The aim is to find the biaxial strain in the (001) plane at which LaClO (P4/nmm) has a volume per atom of 19.460 Å³ to within 0.050 Å³, using PBEsol in Quantum ESPRESSO 7.5. Only -3, -1.5, 0, +1.5 and +3 % can be used as settings for the runs.

The first run, at -3 %, gives 18.491 Å³. So far the result is too low, and stretching a crystal usually gives it more volume. That points to 0 %, which gives 18.942 Å³. From the last two runs, a linear estimate gives roughly +3.4 %. The run at +3 %, the closest available, yields 19.447 Å³. Close enough to 19.460 Å³, so the search is complete.